### Finding the share of Mg replaced by In that gives Mg3ZnO4 (Pmmm) a chosen lattice parameter c

At which share of Mg replaced by In does the lattice parameter c of Mg3ZnO4 (Pmmm) come to 5.9731 Å, within 0.0080 Å? The following runs with PBEsol in the unnamed plane-wave code settle this. The available settings are 0, 4.17, 8.33 and 16.67 %. Calculations at any other setting cannot be requested.

The first run, at 8.33 %, gives 6.0623 Å. The result lies above the target. A second run at 0 % is needed to find the direction, and it gives 5.9739 Å. That is close enough to 5.9731 Å to fall within the tolerance, and the search stops after two runs.